The biaxial strain in the (110) plane is sought at which LiCdPO4 (I-4) has a band gap of 3.170 eV, with a tolerance of 0.005 eV. Calculations with PBE+D3(BJ) in GPAW decide the question. Before the calculations reported here, each structure was relaxed using PBE. Only the settings -1.6, -0.8, 0, +0.8 and +1.6 % can be computed.

Run 1: at 0 %, result 3.150 eV.

The value is below the target. To find which way the setting must move, a second run is made at +0.8 %, which gives 3.120 eV.

A straight line through the two most recent runs puts the target at roughly -0.53 %. The next run uses -0.8 %, the closest possible setting, and yields 3.167 eV.

With this result the target of 3.170 eV is reached within the tolerance, and the search stops.